## The strain along [1-100] under uniaxial stress that gives CuCl (wurtzite) a chosen volume per atom

Here, PBE calculations in VASP locate the strain along [1-100] under uniaxial stress that gives CuCl (wurtzite) a volume per atom of 19.927 Å³ to within 0.009 Å³. Only the settings -2, -1, 0, +1 and +2 % are available for this search.

The initial setting is -2 %, and the result is 19.872 Å³. The current value is too low. It is known that stretching a crystal usually gives it more volume. This points the search to 0 %, and the run there gives 19.974 Å³. A linear estimate from the last two runs puts the target near -0.9 %. The run at -1 %, the closest setting available, gives 19.928 Å³. This result is close enough to 19.927 Å³, and the search ends after three runs.